The task is to find, among 15 films with (110) faces, a crystal whose electron affinity is 1.816 eV, to within 0.100 eV. Each candidate is calculated in turn with PBEsol in the unnamed code.

The table below lists the band gap of each candidate, taken from earlier calculations.

| candidate | crystal structure | film | band gap (eV) |
|---|---|---|---|
| AlAs(110) | zinc blende | 10.0 Å | 0.70 |
| InAs(110) | zinc blende | 6.5 Å | 0.36 |
| SiS2(110) | I-42d | 9.7 Å | 2.39 |
| Sc2Si2O7(110) | C2/m | 15.2 Å | 4.11 |
| Lu2Si2O7(110) | C2/m | 15.8 Å | 4.10 |
| LiGe2N3(110) | Cmc2_1 | 9.6 Å | 2.44 |
| ScN(110) | zinc blende | 5.1 Å | 1.17 |
| AlP(110) | zinc blende | 5.8 Å | 0.33 |
| LaNbO4(110) | C2/c | 4.9 Å | 4.24 |
| K2O(110) | antifluorite | 11.2 Å | 1.17 |
| Ti3Pb2O8(110) | C2/m | 10.6 Å | 2.32 |
| LaH3(110) | Fm-3m | 7.8 Å | 0.90 |
| K2SiF6(110) | Fm-3m | 11.4 Å | 6.97 |
| K2NaAlF6(110) | Fm-3m | 11.5 Å | 5.61 |
| Hg5Te3Se2(110) | – | 12 Å, Se at the surface | 0.22 |

For films with (110) faces, a larger band gap has mostly gone together with a smaller electron affinity in earlier results. We use this to decide which candidate to try.

1. First we calculate Sc2Si2O7(110) and obtain 3.103 eV.
2. Too high. K2SiF6(110), with a larger band gap of 6.97 eV, comes next. It yields 1.348 eV.
3. Joining the last two results with a straight line points to a band gap near 6.21 eV. The closest remaining candidate is K2NaAlF6(110), at 5.61 eV, which yields 1.883 eV.

This matches the target within the tolerance, so this crystal is the one we were looking for.